The question here is which of 12 crystals that contain cadmium has a volume per atom of 9.122 Å³ to within 0.900 Å³. We calculate the volume per atom candidate by candidate with rSCAN, using VASP. The mean atomic mass of each candidate is already available, as the following table shows.

| candidate | structure | mean atomic mass (u) |
|---|---|---|
| CdPbTe2 | P3m1 | 144 |
| ZnCdSe2 | P3m1 | 84 |
| CdSe2 | Pa-3 | 90 |
| ZnCdSeS | P3m1 | 72 |
| CdS | P6_3mc | 72 |
| LiCdP | half-Heusler | 50 |
| CdPt3O6 | Cmmm | 79 |
| Cd5SeS4 | I4/mmm | 77 |
| CdSiO3 | R-3c | 38 |
| Na2Cd3Te4 | P-43m | 99 |
| CaCdO2 | P4/mmm | 46 |
| YCd | CsCl type | 101 |

For crystals that contain cadmium, earlier results indicate that the volume per atom is mostly larger where the mean atomic mass is higher. We rely on this when choosing candidates. For ZnCdSeS, the first candidate, we obtain 24.053 Å³. The value lies above the target, so we move to CdSiO3, whose lower mean atomic mass of 38 u should help. It gives 9.187 Å³. That result lies within the tolerance, which makes this crystal the one sought. The search took two runs in total.